Setting the band gap of GeSe (single layer) through adjustment of the biaxial strain in its plane

The question addressed here is which biaxial strain in its plane gives GeSe (single layer) a band gap of 1.35 eV, to within 0.02 eV. Runs are carried out with PBE in VASP 6.6.1. It should be borne in mind that the workflow permits runs at 0, +1.5, +3 and +6 % alone.

Starting at 0 % yields 1.15 eV.

The first run was made at one end of the range of settings, and its value came out too low. Only settings on one side of it therefore remain, so +3 % was run next, giving 1.35 eV. With this the target of 1.35 eV is met to within tolerance, and no further runs are needed.